Which biaxial strain in the (0001) plane gives Ni4Si3Ge (R3) the strain normal to the plane we want

The question here is at which biaxial strain in the (0001) plane the strain normal to the plane of Ni4Si3Ge (R3) reaches −1.295 %, within 0.300 %. We answer it with PBEsol calculations in GPAW 26.7.0. Only a fixed set of settings is available for runs, namely -2.4, -1.2, +1.2 and +2.4 %.

Our first run is at −1.2 %, with a result of 1.384 %. The value so far is too high. Since a crystal that is stretched in a plane usually gets thinner across it, the next setting to try is +1.2 %, and it gives −1.309 %. This falls inside the tolerance, so the search is finished.